For SrO2 (I4/mmm), which strain along [100] under uniaxial stress gives a uniaxial stress of -3.093 GPa, within 0.300 GPa? I find out by running HSE06 calculations in the unnamed code. Runs are available at -2, -1, +1 and +2 % and at no other setting.

I begin with +2 %, which yields 2.885 GPa. The value so far is too high. Since more stretching needs more tensile stress, I know which side to search on, and I try +1 % next. It gives 1.489 GPa. A straight line through the last two runs reaches the target at about -2.3 %. The nearest setting available is -2 %, and it gives -2.983 GPa. That is within the tolerance, which ends the search.